The task is to find, among 11 crystals that contain mercury, a crystal with a formation energy of -2.52 eV/atom, within 0.06 eV/atom. Candidates are calculated one after another with PBE+U in VASP. The following table gives the known mean atomic mass of every candidate.

```
candidate     structure  mean atomic mass (u)
EuHgGe             Imm2                141.73
Gd2HgSi3         P6/mmm                 99.89
EuHgSnSe4          Ama2                112.45
Nd3Eu2Hg3      P6_3/mcm                167.30
LaGdHg4Rh2         Cmcm                163.04
Gd2Hg2Pt4As3   I4_1/amd                156.43
V2HgP4O14           P-1                 30.97
EuHg2P4            Fddd                 96.72
Mn7HgO12            R-3                 38.86
Ni2HgP2O8          Fddd                 39.07
Ba2Ni7Hg3O14       C2/m                 58.13
```

In earlier results for crystals that contain mercury, the mean atomic mass and the formation energy mostly rise together: a higher mean atomic mass goes with a higher formation energy. This is used to select the next candidate. For Ba2Ni7Hg3O14, taken first, the result is -1.13 eV/atom. This is too high, so a crystal with a lower mean atomic mass is chosen next: V2HgP4O14, with a mean atomic mass of 30.97 u. It gives -2.53 eV/atom. The result falls within the tolerance, and the search among the crystals stops here after two runs.